## Which of the films with (110) faces had the wanted ionisation energy

The goal was to find, among 11 films with (110) faces, a crystal with an ionisation energy of 5.9 eV, give or take 0.1 eV. Candidates were calculated one by one with PBE0@PBE in GPAW. The atomic positions and cells came from an earlier relaxation with PBE.

The table below shows the band gap for every candidate, taken from earlier calculations.

```
candidate,crystal structure,film,band gap (eV)
SrCO3(110),Pnma,5.6 Å,6.00
NaH(110),rock salt,6.8 Å,4.56
Na2LiGaAs2(110),Cmce,13.9 Å,1.96
ZnTe(110),zinc blende,6.6 Å,3.15
CdS(110),zinc blende,6.3 Å,3.33
KI(110),CsCl type,6.1 Å,4.76
SnS(110),Pnma,7.6 Å,2.26
KCl(110),–,"11 Å, K at the surface",6.30
GaSb(110),–,"11 Å, Sb at the surface",1.64
Mg2SO(110),P4/mmm,14.6 Å,5.19
MgO(110),rock salt,15.0 Å,4.40
```

The choice of candidates drew on a pattern seen earlier in films with (110) faces: where the band gap was larger, the ionisation energy was mostly higher as well.

The first candidate was CdS(110), with an ionisation energy of 6.9 eV.

The value was too high, pointing to a smaller band gap. The next candidate, GaSb(110) with 1.64 eV, gave 5.1 eV.

A linear estimate from the last two results pointed to a band gap of roughly 2.39 eV. The closest candidate left was SnS(110) (2.26 eV), which gave 5.9 eV.

This crystal met the target, and the search ended there.